Minimum direct gap of KF (rock salt) as a function of pressure

This part of the data set records a search for the pressure that brings the minimum direct gap of KF (rock salt) to 7.242 eV, to within 0.050 eV, using calculations with r2SCAN in Quantum ESPRESSO 7.5. The settings available for runs are 0, 2.5, 5, 7.5 and 10 GPa, and each run uses exactly one of them.

The initial run is made at 5 GPa and gives 7.503 eV.

Being too high, this first value calls for a second run to find the direction. At 10 GPa the result is 7.966 eV.

A straight line through the last two runs reaches the target at about 2.2 GPa. The nearest available setting is 2.5 GPa, and the run there gives 7.224 eV.

As this lies within the tolerance of the target, the search ended at this point.

The table below lists every run described above in the order in which it was carried out.

| pressure (GPa) | minimum direct gap (eV) |
|---|---|
| 5 | 7.503 |
| 10 | 7.966 |
| 2.5 | 7.224 |